Screening crystals of two elements for a target cohesive energy

Target cohesive energy 2.863 eV/atom, tolerance 0.090 eV/atom, among 11 crystals of two elements. Calculations one candidate at a time, AFQMC in the unnamed plane-wave code. All structures had been relaxed with HSE06 prior to the calculations.

Candidates with their known mean atomic mass:

```json
[
  {"candidate": "MgO (wurtzite)", "mean atomic mass (u)": 20},
  {"candidate": "SiC (wurtzite)", "mean atomic mass (u)": 20},
  {"candidate": "MgTe (wurtzite)", "mean atomic mass (u)": 76},
  {"candidate": "ZnS (wurtzite)", "mean atomic mass (u)": 49},
  {"candidate": "SrO (NiAs type)", "mean atomic mass (u)": 52},
  {"candidate": "CdS (zinc blende)", "mean atomic mass (u)": 72},
  {"candidate": "BAs (wurtzite)", "mean atomic mass (u)": 43},
  {"candidate": "CdS (rock salt)", "mean atomic mass (u)": 72},
  {"candidate": "SrO2 (I4/mmm)", "mean atomic mass (u)": 40},
  {"candidate": "BaO2 (I4/mmm)", "mean atomic mass (u)": 56},
  {"candidate": "MgSe (zinc blende)", "mean atomic mass (u)": 52}
]
```

Earlier results for crystals of two elements show that a higher mean atomic mass mostly goes with a lower cohesive energy. This guides the choice of the next candidate. First candidate: ZnS, with a cohesive energy of 3.225 eV/atom. The result is too high. The next candidate is SrO, with a higher mean atomic mass of 52 u. It gives 5.115 eV/atom. Against the rule of thumb, SrO lands further from the target. The mean atomic mass alone does not decide the result. A higher mean atomic mass should lower the result. Candidate CdS (zinc blende) (72 u) gives 2.854 eV/atom. This crystal is the one sought. Search complete.